Here the question is which crystal among 8 crystals that contain mercury reaches a mean nearest-neighbour distance of 2.8708 Å, within 0.0200 Å. We calculate the mean nearest-neighbour distance candidate by candidate with PBEsol in VASP 6.6.1. Below you find the mean atomic mass of each candidate, taken as known before the search starts.

```json
[
  {"candidate": "HgPbSe2 (R-3m)", "mean atomic mass (u)": 141.43},
  {"candidate": "LiAl2Hg2 (P4/nmm)", "mean atomic mass (u)": 92.42},
  {"candidate": "NaAgHgTe2 (P-4m2)", "mean atomic mass (u)": 117.33},
  {"candidate": "MgZn3Hg2Se6 (P1)", "mean atomic mass (u)": 91.29},
  {"candidate": "CaHgGeSb2 (P-6m2)", "mean atomic mass (u)": 111.36},
  {"candidate": "AlHgW2O8 (C2/c)", "mean atomic mass (u)": 60.27},
  {"candidate": "Cd4Hg2SeS5 (P3m1)", "mean atomic mass (u)": 90.84},
  {"candidate": "KHgI3 (cubic perovskite)", "mean atomic mass (u)": 124.08}
]
```

We can guide the search with a trend seen in earlier results for crystals that contain mercury: where the mean atomic mass is higher, the mean nearest-neighbour distance is mostly larger as well.

We start with CaHgGeSb2, whose mean nearest-neighbour distance comes out as 2.8110 Å. Since we are below the target, the next candidate should have a higher mean atomic mass. We choose KHgI3, whose mean atomic mass is 124.08 u, and get 3.1910 Å. A straight line through the last two results puts the target at a mean atomic mass of about 113.36 u. Nearest remaining: NaAgHgTe2 (117.33 u), which gives 2.8796 Å. That makes this crystal the one sought, and no further candidates need to be checked.